Finding a crystal with a given minimum direct gap among crystals of four elements

Using r2SCAN+rVV10 in VASP, we look through 12 crystals of four elements one by one for a minimum direct gap of 1.298 eV, within 0.100 eV.

We already have the mean nearest-neighbour distances of all the candidates from earlier work:

| candidate | mean nearest-neighbour distance (Å) |
|---|---|
| TiSn2Se2S4 (Cm) | 2.525 |
| Pb4TeSe2S (Pm) | 2.949 |
| ZnCdC2S6 (R-3) | 1.882 |
| PtSnSe2S2 (P2/m) | 2.471 |
| W2Mo2Se7S (P3m1) | 2.513 |
| SiPbTeC (R3m) | 2.133 |
| HfTiPb2O6 (Fm-3m) | 2.140 |
| MgZrGe2O5 (P3m1) | 2.021 |
| Mg2SiSnO6 (R3) | 1.874 |
| BaSrZr2O6 (Imm2) | 2.198 |
| AlGaAg2S4 (I-4) | 2.328 |
| GaGeBi3Se7 (P3m1) | 2.784 |

Previous results for crystals of four elements point to a trend: a larger mean nearest-neighbour distance mostly comes with a smaller minimum direct gap. The search follows this trend.

A first calculation, for HfTiPb2O6, yields a minimum direct gap of 2.945 eV. This is above the target, so we move to a crystal with a larger mean nearest-neighbour distance, namely W2Mo2Se7S (2.513 Å), which gives 0.795 eV. From a straight line through the last two results, the mean nearest-neighbour distance we want is about 2.426 Å. The nearest remaining candidate is PtSnSe2S2 (2.471 Å), giving 1.363 eV. This is the crystal we were looking for, so the search ends here.